This search covers 9 crystals of space group I-42d that contain fluorine and looks for a band gap on the k-point mesh of 1.2 eV within 0.1 eV, using PBE+U as implemented in VASP 6.6.1 for one candidate after another. A gap below 0.1 eV counts as zero. For each candidate, the formation energy is known from earlier calculations and is given in the following table.

| candidate | formation energy (eV/atom) |
|---|---|
| NiSb2F12 | -2.556 |
| FeSb2F12 | -2.641 |
| MnIr2F12 | -2.062 |
| MnAs2F12 | -2.562 |
| NiP2F12 | -2.752 |
| V2CdF12 | -2.773 |
| MgV2F12 | -3.012 |
| MnBi2F12 | -2.359 |
| FeAs2F12 | -2.467 |

A useful guide for crystals of space group I-42d that contain fluorine: in earlier results, a higher formation energy mostly came with a smaller band gap on the k-point mesh. We choose candidates with this in mind.

1. The first candidate is MnIr2F12. Its band gap on the k-point mesh comes out as 0.0 eV.
2. To bring the value up we choose a lower formation energy: MnBi2F12 has -2.359 eV/atom and gives 1.2 eV.

MnBi2F12 gives 1.2 eV, within tolerance. We needed two runs to find it.